How the strain along [010] under uniaxial stress controls the band gap of TiO2 (C2/m)

The task is to find the strain along [010] under uniaxial stress that brings the band gap of TiO2 (C2/m) to 2.762 eV, within 0.006 eV. Each run is a calculation with PBEsol in VASP 6.6.1. Only the settings -3, -2, -1 and 0 % can be computed. Values between them are not available.

We begin at -2 %. The result is 2.860 eV. The value is above the target. The direction to move is not yet known, so we try -1 %. The result is 2.812 eV. A straight line through the last two runs reaches the target at about 0.0 %. The nearest available setting is 0 %. It gives 2.764 eV. The result is close enough to 2.762 eV. The search is complete after three runs.

For reference, the runs are listed below in the order in which they were made.

```
strain (%)  band gap (eV)
-2                  2.860
-1                  2.812
0                   2.764
```